# Reaching a target volume per atom in Hg2PbP2 (P-4m2) by adjusting the pressure

Using PBE in VASP 6.6.1, we look for the pressure that brings the volume per atom of Hg2PbP2 (P-4m2) to 23.60 Å³, with a tolerance of 0.10 Å³. The available settings are limited to 0, 1.5, 3 and 6 GPa.

The first calculation is done at 0 GPa. It comes out at 24.22 Å³. Our current value is too high, and pressure lowers the volume per atom. The search therefore moves to 3 GPa, which gives 23.06 Å³. The last two runs, joined by a straight line, put the target at roughly 1.6 GPa. At 1.5 GPa, the closest setting to that, the result is 23.59 Å³. This is close enough to the target, and no further runs are needed.